For YGa2 (P6/mmm), the pressure giving a density of 6.08 g/cm³ within 0.01 g/cm³ is located by calculations with r2SCAN in VASP. Runs can be performed at 0, 1, 2 and 4 GPa, and at no other setting.

Run 1 is made at 2 GPa and gives 6.22 g/cm³. It is known that pressure raises the density. As the value was too high, the search moved to 0 GPa, and the result was 6.08 g/cm³. The deviation from the target is within the tolerance. The search therefore ends.